I wanted to know at which biaxial strain in the (100) plane the strain normal to the plane of ZrHf3O8 (P-4m2) would come to -1.3 %, within 0.1 %. This was worked out with PBEsol calculations in GPAW. The only settings at which runs could be carried out were -1.6, -0.8, +0.8 and +1.6 %.

The first setting tried was -1.6 %, and the result was 1.3 %. At this point the value was too high. From physics, a crystal that is stretched in a plane usually gets thinner across it. Following this, +0.8 % was run next and gave -0.6 %.

A linear estimate based on the last two runs gave about +1.68 %. The run at the nearest available setting, +1.6 %, gave -1.2 %. As this was close enough to -1.3 %, the search was finished.